Calculations with PBEsol in VASP search 10 crystals of four elements for a Debye temperature of 298.43 K, within 10.00 K, one candidate at a time.

The table below collects the mean nearest-neighbour distance of every candidate, taken from earlier calculations.

| candidate | structure | mean nearest-neighbour distance (Å) |
|---|---|---|
| Ba2TiPbO6 | Fm-3m | 2.1754 |
| YScIn2N4 | R-3m | 2.3143 |
| Mg2Zn2SeS3 | P3m1 | 2.3756 |
| Sc2GaInO6 | R-3 | 2.0214 |
| GaInAsP | Pm | 2.4262 |
| Ca2Mg4Te3S3 | C2/m | 2.7033 |
| Mg3TeSeS | Imm2 | 2.5593 |
| HfTi2MoN4 | Pmm2 | 2.1315 |
| CsKMg2F6 | Fm-3m | 2.2147 |
| NbAg3Te2S2 | Cmm2 | 2.4521 |

Earlier results indicate that, within crystals of four elements, the Debye temperature is mostly lower where the mean nearest-neighbour distance is larger. This trend guides the selection.

1. The first candidate is YScIn2N4, and its Debye temperature is 533.09 K.
2. The value lies above the target, and Ca2Mg4Te3S3, with a larger mean nearest-neighbour distance of 2.7033 Å, comes next. The calculation yields 304.12 K.

With this result, the search has found the crystal it looks for.